The question is which of 11 crystals that contain aluminium reaches a minimum direct gap of 2.1 eV, with a tolerance of 0.2 eV. Candidates are calculated individually with GLLB-SC in GPAW 26.7.0. The crystal structures were relaxed with PBEsol before these calculations. Each candidate's mean atomic mass is known beforehand and is given in the table below.

```
candidate           mean atomic mass (u)
KAlSiO4 (P6_3)                      22.6
Al8AsP7 (Cm)                        31.7
Al5GaN6 (P31m)                      24.1
AlBN2 (R3m)                         16.5
AlInO3 (R3)                         38.0
ScAl2GaN4 (P-42m)                   28.1
Al2Ga5InN8 (I-4m2)                  39.3
Al2GaAs3 (Imm2)                     58.1
Al2InP3 (Imm2)                      43.6
Al2InAsP2 (Imm2)                    50.9
AlInCu2Se4 (I-4)                    73.1
```

The candidates are crystals that contain aluminium. For such crystals that contain aluminium, earlier results link a higher mean atomic mass with a smaller minimum direct gap in most cases. The choice relies on this link.

Starting with Al5GaN6, the result is 5.8 eV.

The value exceeds the target, so the search moves to a higher mean atomic mass. Al2InAsP2, at 50.9 u, gives 2.2 eV.

With this result the target of 2.1 eV is met, and the search stops after two runs.